### Searching among sheets that contain selenium for a chosen electron affinity

The question here is which of 11 sheets that contain selenium has an electron affinity of 3.8 eV, to within 0.1 eV. I calculated the electron affinity of the candidates one after another with WC, using GPAW 26.7.0. The structures used here had been relaxed with r2SCAN in advance.

The following table gives the previously calculated band gap for each candidate.

| candidate | band gap (eV) |
|---|---|
| Bi2Se3 | 1.04 |
| Sb2Se3 | 0.74 |
| Hf2SeS3 | 0.97 |
| ZrSn2Se6 | 0.28 |
| AlSe | 1.99 |
| Al6TeSe5 | 1.95 |
| HfSn3Se2S6 | 0.45 |
| ZrSn2Se5S | 0.38 |
| W2MoSe2S4 | 1.62 |
| Sn2SeS3 | 1.04 |
| ZrHfSe4 | 0.43 |

Among sheets that contain selenium, a larger band gap has in earlier calculations mostly gone together with a smaller electron affinity, and I relied on this to choose the next candidate.

I started the search with ZrSn2Se6, whose electron affinity came out as 5.6 eV.

The result lies above the target, which calls for a larger band gap. I took W2MoSe2S4, at 1.62 eV, and its calculation gave 4.0 eV.

A linear estimate from the last two results places the target near a band gap of 1.79 eV. The nearest remaining candidate is Al6TeSe5, with 1.95 eV, which gave 3.3 eV.

After three runs, the search ends without a match. The results so far, together with the rule that guided the search, place the wanted crystal at a band gap between 1.62 eV and 1.95 eV, yet none of the untried candidates falls in that interval. The closest value I obtained was 4.0 eV, for W2MoSe2S4.